The question is which biaxial strain in the (0001) plane gives Ca5ZnO6 (P-6m2) a band gap of 2.59 eV, with a tolerance of 0.01 eV. r2SCAN calculations in VASP 6.6.1 settle it. The choice is limited to -1.5, 0, +1.5 and +3 %, since calculations are possible at these settings and at no others.

Starting at 0 %, the result is 2.75 eV. The value is too high. One run gives no direction, so the next run is at −1.5 %, giving 2.82 eV. The last two runs, joined by a straight line, point to about +3.4 %. At +3 %, the nearest available setting, the result is 2.59 eV. That result is within the tolerance, and the search stops after three runs.